Using SevenNet-0 in SevenNet, we searched for the share of Ge replaced by Si at which the lattice parameter b of PdGe (Pnma) came to 3.5499 Å, within 0.0020 Å. We were able to run the calculations at 0, 6.25, 12.5 and 25 % and at no other settings.

The first run, at 6.25 %, gave 3.5540 Å. The value was above the target. Since one run could not show the direction, a second run was made at 12.5 %, which gave 3.5495 Å. This was within the tolerance of the target, so the search ended. By interpolating between the runs, I estimated that exactly 3.5499 Å would be reached at about 11.94 %.